### Crystals of space group I4_1/amd that contain oxygen screened for a target band gap

Which of 8 crystals of space group I4_1/amd that contain oxygen has a band gap of 1.962 eV, within 0.100 eV? To answer this, the band gap was calculated for one candidate at a time with vdW-DF-C09 in SIESTA. The mean nearest-neighbour distance of each candidate, known from earlier calculations, is listed in the following table.

```
candidate,mean nearest-neighbour distance (Å)
ZrSiO4,1.7213
CaCu2O2,1.9354
BaCu2O2,1.9926
SrCu2O2,1.9637
SiO2,1.7757
HfO2,2.0566
SnO2,2.0976
ZrO2,2.0725
```

The choice of candidates was guided by earlier results for crystals of space group I4_1/amd that contain oxygen, in which those with a larger mean nearest-neighbour distance mostly show a smaller band gap.

Calculation starts with HfO2, which gives 4.295 eV. As the value is above the target, SnO2 is chosen next for its larger mean nearest-neighbour distance of 2.0976 Å, and it gives 0.894 eV. A linear estimate from the last two results places the target near a mean nearest-neighbour distance of 2.0847 Å, so ZrO2, at 2.0725 Å the closest among those left, is calculated next. It yields 3.760 eV. At the end of the search, no candidate matched. The results so far, combined with the rule that guided the selection, narrow the expected mean nearest-neighbour distance to values between 2.0725 Å and 2.0976 Å. No candidate left untried falls within these bounds. The closest result, 0.894 eV, was obtained for SnO2 over three runs in total.